Search over share of As replaced by Sb for In2AsP (P3m1): the density should come to 5.48 g/cm³ within 0.01 g/cm³. Calculations: PET-OMAD-S+D3(BJ), UPET 0.3.1. The available settings are 0, 33.3, 66.7 and 100 %, and no runs can be made at other values.

Run 1 at 33.3 % yields 5.43 g/cm³. This is too low, but one point gives no direction. Trying 0 %, which gives 5.36 g/cm³. Drawing a straight line through the last two results gives about 57 %. 66.7 % is the nearest setting and yields 5.48 g/cm³. This is within the tolerance, so the search ends.